I searched for the biaxial strain in the (0001) plane at which the minimum direct gap of AlIn2N3 (P3m1) is 0.43 eV, give or take 0.01 eV, using PBEsol+D3 in SIESTA 5.4.2. The setup allows runs at -2, -1, 0, +1 and +2 %, but not at any other setting.

The run at 0 % came first, with 0.39 eV. The value was below the target, so I added a run at -1 % to see the direction. That gave 0.35 eV. Drawing a straight line through the last two results puts the target near +1.0 %, so I went to the closest setting, +1 %, and got 0.43 eV. With that, the target of 0.43 eV is met within the tolerance, and the search is done.